### Search for the biaxial strain in the (11-20) plane that gives SiC (P3m1) a target band gap

At which biaxial strain in the (11-20) plane does the band gap of SiC (P3m1) come to 1.61 eV, within 0.01 eV? Calculations with PBEsol, run in VASP 6.6.1, are used to answer this. Runs are restricted to the settings 0, +0.75, +1.5 and +2.25 %.

The first run is made at 0 %. Result: 1.85 eV. The result from the first run, made at one end of the settings, is too high. The search is thus confined to one side, and +1.5 % follows. The value obtained is 1.69 eV. The last two runs, joined by a straight line, point to about +2.25 %. At +2.25 %, the nearest available, 1.61 eV is obtained. This result lies within the tolerance, so no further runs are needed. Total: three runs.

A summary of every run is given below, in the order of execution.

```
strain (%),band gap (eV)
0,1.85
1.5,1.69
2.25,1.61
```